The share of Zn replaced by Mg is sought at which the band gap of Zn5CdO6 (Cm) comes to 0.4 eV, to within 0.1 eV. Runs use PBEsol with VASP. Calculations are available only at 0, 20, 60, 80 and 100 %.

A first calculation at 60 % yields 1.5 eV. Since the result exceeds the target and a single run cannot show the direction, 20 % is tried next. The result is 0.7 eV.

Drawing a straight line through the last two runs puts the target near 5 %. The closest available setting is 0 %, which gives 0.4 eV. With this run the target of 0.4 eV is reached within the tolerance, after three runs in all.